# MgZn2O3 (P-3m1): finding the pressure that gives a chosen mean nearest-neighbour distance

I looked for the pressure at which the mean nearest-neighbour distance of MgZn2O3 (P-3m1) hits 2.1178 Å (tolerance 0.0020 Å), using PBE in the unnamed plane-wave code. Runs are only available at 0, 3, 6, 9 and 12 GPa.

Starting at 0 GPa: 2.1438 Å. The value is too high, and since pressure usually brings the atoms closer together, the next run uses 3 GPa. It gives 2.1308 Å.

A linear estimate from the last two runs points to about 6.0 GPa, so I ran the nearest setting, 6 GPa: 2.1188 Å. Close enough to 2.1178 Å, so that ends the search after three runs.